### Pressure as a control parameter for the change in volume per atom of ZrAgTeSe (R3m)

The target is a change in volume per atom of −2.7 % for ZrAgTeSe (R3m), with an accepted deviation of 0.3 %. The required pressure is found from a series of PBEsol calculations in VASP 6.6.1. Calculations can be performed only at 2, 4, 6 and 8 GPa.

At 4 GPa, a value of −4.8 % is obtained in the first run. Because a single run gives no indication of how the setting should be changed to raise the value, a second run is performed at 2 GPa. The result is −2.6 %.

This is within the tolerance around the target of −2.7 %, and the search is ended after two runs. The setting at which exactly −2.7 % would be reached is estimated at about 2.09 GPa by interpolating between the runs.